The task: among 14 crystals of space group R3m, find one with a transverse speed of sound of 2.0 km/s, give or take 0.1 km/s. Each candidate is calculated separately with PET-OMAD-S, using UPET. We start from the mean nearest-neighbour distance of the candidates, which earlier calculations provide:

| candidate | mean nearest-neighbour distance (Å) |
|---|---|
| ScNbCS | 2.31 |
| HfSi4GeN8 | 1.86 |
| GaIn4As5 | 2.58 |
| ZnHgTeS | 2.45 |
| ZnBeS2 | 2.15 |
| Rb2IBrO6 | 2.03 |
| SrAg4SbAs | 2.79 |
| AlBSbP | 2.14 |
| BeHgS2 | 2.19 |
| GaInSb2 | 2.70 |
| Al3In2As2P3 | 2.41 |
| GePbTeSe | 2.92 |
| Al4As2PN | 2.22 |
| AlIn4As5 | 2.58 |

This trend holds for crystals of space group R3m in earlier results: a larger mean nearest-neighbour distance mostly comes with a lower transverse speed of sound. It helps us decide which candidate to try.

Our first calculation is for AlBSbP, and it gives a transverse speed of sound of 3.6 km/s. Since the result exceeds the target, the next candidate has a larger mean nearest-neighbour distance. This is GaIn4As5 (2.58 Å), which gives 2.2 km/s. Too high a result points to a larger mean nearest-neighbour distance, and SrAg4SbAs, at 2.79 Å, is calculated next, yielding 1.3 km/s. This is too low, so a crystal with a smaller mean nearest-neighbour distance is chosen next: GaInSb2, with a mean nearest-neighbour distance of 2.70 Å. It gives 2.0 km/s. That matches the target of 2.0 km/s, so the search ends with this crystal.